Setting the band gap of ZnS (zinc blende) through the choice of biaxial strain in the (001) plane

For ZnS (zinc blende), the biaxial strain in the (001) plane giving a band gap of 4.10 eV within 0.01 eV is located with PBE0@PBE calculations in GPAW 26.7.0. Structural relaxation was carried out beforehand with PBEsol. Calculations are available only at -0.8, 0, +0.8 and +1.6 %.

A first run at -0.8 % gives 4.18 eV. The first run, at the limit of the available settings, gave too high a value. Only the settings on one side are left, and +0.8 % is tried next: 4.10 eV. This lies within tolerance, so the search stops after two runs.